### Finding the biaxial strain in the (0001) plane that gives Sb2TeSe2 (R3m) the volume per atom we want

The question here is simple: which biaxial strain in the (0001) plane gives Sb2TeSe2 (R3m) a volume per atom of 27.950 Å³, to within 0.050 Å³? We answer it step by step with PBE+D3(BJ) calculations in CP2K. Runs are possible at -2, -1, 0, +1 and +2 %, and at no other settings in between or beyond these.

Our first calculation is at -2 %. The result is 27.685 Å³. So far the value is too low. Since stretching a crystal usually gives it more volume, the next setting to try is -1 %, which gives 27.954 Å³.

This is within the tolerance, so the search ends here. For the record, interpolation between the runs puts exactly 27.950 Å³ at about -1.01 %.